**Setting biaxial strain in the (0001) plane to reach a chosen mean nearest-neighbour distance in WS2 (P6_3/mmc)**

This brief records a search for the biaxial strain in the (0001) plane that brings the mean nearest-neighbour distance of WS2 (P6_3/mmc) to 2.403 Å, to within 0.001 Å, using PBE+D3(BJ) as implemented in GPAW 26.7.0. Results can be obtained at -0.8, 0, +0.8 and +1.6 %. Intermediate or additional settings are not available.

The run at 0 % returns 2.408 Å. At this stage the result is too high. It is known that stretching a crystal usually moves its atoms apart. The search therefore moves to -0.8 %, where the value is 2.403 Å. This meets the target within the tolerance. The search concludes after two runs.